Which of the crystals that contain tellurium meets the band gap requirement

This memo describes a search among 12 crystals that contain tellurium for a crystal whose band gap is 0.671 eV, within 0.080 eV. Each candidate is calculated in turn with HSE06 in VASP. All calculations used structures that had been relaxed beforehand with PBEsol.

The known mean atomic mass of all candidates is listed below.

```
candidate,structure,mean atomic mass (u)
Pb8Te7S,Pmmm,161
CuAg3Hg2Sn2Te8,C2,128
Pt4Te2Se3S3,Pm,114
GaCuTeS,R3m,73
Lu3Te3N,P-62m,132
BiSbTe3,C2/m,143
Zn4Te2SeS,C2,78
AgBiTe2,P4/mmm,143
Zn2CdHgTe2Se2,Pmm2,107
Hg4TeSeS2,P3m1,134
MgZn5Te6,R3,93
In2Te3,Imm2,122
```

For crystals that contain tellurium, earlier results indicate that the band gap is mostly smaller where the mean atomic mass is higher. The choice of candidates follows this trend.

1. Starting with Zn4Te2SeS, the calculated band gap is 1.981 eV.
2. The result is above the target. We therefore move to a crystal with a higher mean atomic mass, namely In2Te3 (122 u), which gives 0.868 eV.
3. Since the value is too high, the next choice is Lu3Te3N, with a higher mean atomic mass of 132 u. The result is 0.668 eV.

That value is close enough to 0.671 eV, so this crystal is the one sought, found after three runs.